We determine the pressure at which Sr2CrFeSe6 (Fm-3m) has a maximum atomic spin moment of 3.395 μB. The tolerance is 0.010 μB. Calculations use LAK as implemented in VASP. The geometries come from an earlier relaxation with PBEsol. Calculations are available only at 0, 2, 4 and 8 GPa.

At 0 GPa, the first calculation yields 3.447 μB.
The first run used a setting at one end of the range and gave a value that is too high. Only settings on one side remain. The next run therefore uses 4 GPa, which gives 3.333 μB.
A straight line through the last two runs reaches the target near 1.8 GPa. The nearest available setting is 2 GPa. It gives 3.391 μB.
It matches 3.395 μB within the tolerance. The search ends after three runs.

The following table records each run in the sequence in which it was carried out.

```
pressure (GPa)  max. spin moment of an atom (μB)
0                                          3.447
4                                          3.333
2                                          3.391
```